The task is to find, among 10 crystals of space group I4/mmm, a crystal whose mean nearest-neighbour distance is 2.608 Å to within 0.030 Å. Candidates are computed one by one with PBE in VASP 6.6.1. The mean atomic mass is already known for every candidate and is listed below.

| candidate | mean atomic mass (u) |
|---|---|
| AgSn2 | 115 |
| YAu2Si2 | 108 |
| TaNb2 | 122 |
| Cu | 64 |
| Sc2BN3 | 24 |
| ZnIr2B2 | 94 |
| Li3Al | 12 |
| YCo2Si2 | 53 |
| Ba3Ru2O7 | 61 |
| Li3AuBr4 | 67 |

The choice is guided by what earlier results show for crystals of space group I4/mmm, namely that a higher mean atomic mass mostly comes with a larger mean nearest-neighbour distance. For the first candidate, TaNb2, the calculation gives 2.859 Å. That is too high, so next we take a crystal with a lower mean atomic mass: YAu2Si2, whose mean atomic mass is 108 u. It gives 2.590 Å. With 2.590 Å, YAu2Si2 meets the target of 2.608 Å, after two runs.